For Co3Ni2Si10 (Immm), the question is which biaxial strain in the (100) plane gives a mean nearest-neighbour distance of 2.3053 Å, to within 0.0020 Å. It is answered with PBE calculations in SIESTA. The available settings are limited to -3, -2, -1 and 0 %.

First run: 2.3125 Å at 0 %. Because stretching a crystal usually moves its atoms apart, a value that is too high points towards -1 %. That setting yields 2.3002 Å. No setting meets the target. -1 % and 0 % are neighbours, and 2.3053 Å lies between their results, but neither is within the tolerance. The closest is -1 %, at 2.3002 Å. A straight line between the two reaches 2.3053 Å at about -0.6 %.